For Cu2HgGeS4 (I-42m), the biaxial strain in the (001) plane is varied until the volume per atom lies within 0.030 Å³ of 19.607 Å³. The volume per atom at each setting is calculated with r2SCAN in VASP 6.6.1. Runs are available only at -2, -1, 0, +1 and +2 %.

The search starts at 0 %, where the value is 19.903 Å³. Because stretching a crystal usually gives it more volume, a value that is too high calls for a move toward -1 %. That run gives 19.766 Å³. A straight line through the last two runs reaches the target at about -2.2 %. The nearest available setting, -2 %, gives 19.624 Å³. The search ends at -2 %, where the value of 19.624 Å³ is within tolerance.